## The share of Te replaced by Se at which GeSnSb2Te5 (Cm) reaches the target lattice parameter a

This search looks for the share of Te replaced by Se at which the lattice parameter a of GeSnSb2Te5 (Cm) equals 13.48 Å, with a tolerance of 0.03 Å. The calculations are done with PBE in CP2K. No setting other than 0, 40, 60, 80 and 100 % is available for a run.

Run one is made at 80 % and gives 13.30 Å. The result lies below the target. To learn which way to move, a second run is made at 60 %. It gives 13.48 Å. With the target at 13.48 Å, the result falls within the tolerance. The search therefore stops.